To find the share of Ga replaced by In at which the lattice parameter a of Al2Ga3N5 (Cm) comes to 11.20 Å within 0.04 Å, we ran PBEsol calculations in VASP 6.6.1. The possible settings were 0, 33.3, 66.7 and 100 %, and runs were restricted to these.

The first run, at 66.7 %, gave 10.93 Å. Too low. With only one point the direction was unclear, so we ran a second calculation at 33.3 %, which gave 10.66 Å. This moved away from the target. We went to the other side, to 100 %, and got 11.17 Å. The value was within the tolerance, so we stopped after three runs.